This section records a search for the biaxial strain in the (001) plane that brings the mean nearest-neighbour distance of AlGaInN3 (Imm2) to 1.9890 Å, with a tolerance of 0.0010 Å. All runs use PET-OMat-S in UPET. Calculations are available only at the following settings: 0, +1.2, +2.4 and +3.6 %.

Starting at +2.4 %, the result is 1.9964 Å.

As the result to date is too high, and because stretching a crystal usually moves its atoms apart, the search moves to +1.2 %. This gives 1.9890 Å.

As this falls within the tolerance, the search is complete.